We want the biaxial strain in the (010) plane at which InOF (Fddd) has a mean nearest-neighbour distance of 2.1694 Å, give or take 0.0005 Å. I used PBE in GPAW to find it. I can only run it at -0.75, 0, +0.75 and +1.5 %.

At 0 %, the first result is 2.1622 Å.

The current value is too low. The relevant fact here is that stretching a crystal usually moves its atoms apart. Following it, the next setting is +0.75 %. That run gives 2.1655 Å.

From the last two runs, a linear estimate gives about +1.64 %. The closest available choice is +1.5 %. The result there is 2.1692 Å.

This is close enough to 2.1694 Å. The search ends after three runs.